Using PET-OMAD-S in UPET, we look for the strain along [100] under uniaxial stress at which the mean nearest-neighbour distance of ZrO2 (P2_1/c) equals 2.0773 Å to within 0.0009 Å. For this question the available settings are -2.4, -1.2, 0, +1.2 and +2.4 %. Intermediate values cannot be run.

We start at 0 % and obtain 2.0813 Å. The result so far is too high, and stretching a crystal usually moves its atoms apart. On that basis the search continues with -1.2 %, which returns 2.0777 Å. With this result inside the tolerance, the search is complete. It took two runs in total.